Task: find the biaxial strain in the (001) plane at which the band gap of Ga3Fe (P4_2/mnm) reaches 0.405 eV, within 0.004 eV. Calculations use LDA in CP2K 2026.2. The input structures had already been relaxed using r2SCAN. Runs are possible at -1.2, 0, +1.2 and +2.4 % only.

First run, at 0 %: 0.435 eV. Too high. The direction is not yet known. A probe at +2.4 % gives 0.358 eV. By a straight line through the last two results, the target lies at about +0.9 %. Closest setting: +1.2 %. It gives 0.407 eV. This falls within the tolerance, and the search is done.